Our aim is to tune the biaxial strain in the (001) plane until the density of Ga2O3 (C2/m) equals 5.343 g/cm³ within 0.020 g/cm³, with every step computed using PBE+D3(BJ) in CP2K 2026.2. In answering it, we can draw only on calculations at 0, +1.5, +3 and +4.5 %, the settings at which runs are possible.

We begin at +3 %, where the calculation yields 5.475 g/cm³.

The result up to this point is too high. It is known that stretching a crystal usually lowers its density, so the setting has to be shifted accordingly, and with +4.5 % the calculation gives 5.356 g/cm³. The target is met at +4.5 %, where the result is 5.356 g/cm³. This took two runs.